Biaxial strain in the (001) plane required for a target in-plane stress in Zr2Ni (I4/mcm)

The question addressed is at which biaxial strain in the (001) plane the in-plane stress of Zr2Ni (I4/mcm) comes to -1.977 GPa, within 0.200 GPa. It is answered with BLYP calculations in SIESTA. Calculations can be carried out at -1.6, -0.8, +0.8 and +1.6 % and at no other settings.

At -0.8 %, a value of -1.279 GPa is obtained in the first run. Because more stretching needs more tensile stress, and the value so far is too high, the search was moved to -1.6 %. A value of -2.452 GPa was found. The search ends without a setting being found. The results for -1.6 % and -0.8 %, which are neighbours among the available settings, enclose -1.977 GPa, yet both lie outside the tolerance. -1.6 % comes closest, at -2.452 GPa. By linear interpolation, -1.977 GPa would be reached at about -1.28 %.